One candidate at a time, MACE-MPA-0 calculations in MACE give the minimum optical phonon frequency of 11 crystals that contain aluminium, until one reaches 63.47 cm⁻¹ within 5.00 cm⁻¹.

Known from earlier work, the bulk modulus of each candidate is shown below.

```
candidate,structure,bulk modulus (GPa)
MgAl4HgO8,F-43m,169.53
TiAl2Co,P4/mmm,149.16
Al3Ga2InP6,Pm,86.24
Y2AlInN4,P-4m2,126.54
TaAlRu2,Heusler,294.96
MgHfAl2O6,P-3m1,170.62
AlGa2As2N,P3m1,82.74
AlCuAg,I4mm,98.46
Al4In2Sb3As3,Cm,53.97
LaAl7Au3,R-3c,109.03
NbAl6W,Cmmm,158.51
```

Among crystals that contain aluminium, a higher bulk modulus has mostly gone with a higher minimum optical phonon frequency in earlier results, and the search uses this. For Al4In2Sb3As3, calculated first, the result is 38.29 cm⁻¹. This is too low, so a crystal with a higher bulk modulus is next: Al3Ga2InP6, with 86.24 GPa. It gives 65.85 cm⁻¹. That settles the search: this crystal is the one wanted.